Which of these 11 point defects in crystals that contain nitrogen has a change in volume per atom of 1.640 %? We accept anything within 0.100 % and check candidates one by one with PBEsol calculations in Quantum ESPRESSO.

From earlier calculations, we already know the distance to the site's neighbours of each candidate:

```
candidate   crystal structure                                           defect  mean distance to neighbours (Å)
Cu3NF3                  Pm-3m                        C-doped, cell of 28 atoms                            2.015
Hf3NbN4                 Pm-3m                        O-doped, cell of 32 atoms                            2.301
NbVN2                   P-6m2                                           25% Zr                            2.238
Hf2Mo2CN                 Cmmm                        B-doped, cell of 24 atoms                            2.221
LaY2N3                  P-3m1                        S-doped, cell of 24 atoms                            2.677
Zr4Nb2C3N3              P-3m1                                          11.1% P                            2.464
Hf2TiCN2                 P3m1                        S-doped, cell of 24 atoms                            2.394
AlGa4N5                   I-4                       Se-doped, cell of 30 atoms                            2.356
TaNb2CN2                 Imm2  10% Hf, +1.5% biaxial strain in the (001) plane                            2.228
Hf2TiN3                  Immm                        O-doped, cell of 30 atoms                            2.279
BN                   wurtzite                        C-doped, cell of 36 atoms                            1.580
```

To choose the next candidate, we lean on earlier results for point defects in crystals that contain nitrogen, which show that those with a larger distance to the site's neighbours mostly have a larger change in volume per atom.

Starting with TaNb2CN2 with 10% Hf, the change in volume per atom is 0.185 %.

This is below the target. The next crystal is Zr4Nb2C3N3 with 11.1% P, whose distance to the site's neighbours of 2.464 Å is larger. It gives 2.307 %.

A straight line through the last two results puts the target at a distance to the site's neighbours of about 2.390 Å. Of the crystals left, S-doped Hf2TiCN2 comes closest with 2.394 Å, and it gives 3.291 %.

That went the wrong way: S-doped Hf2TiCN2 took us away from the target. The distance to the site's neighbours is only a rough guide. With the result too high, NbVN2 with 25% Zr is chosen for its smaller distance to the site's neighbours of 2.238 Å. It yields 1.696 %.

That settles it: this is the crystal we were looking for, found after four runs.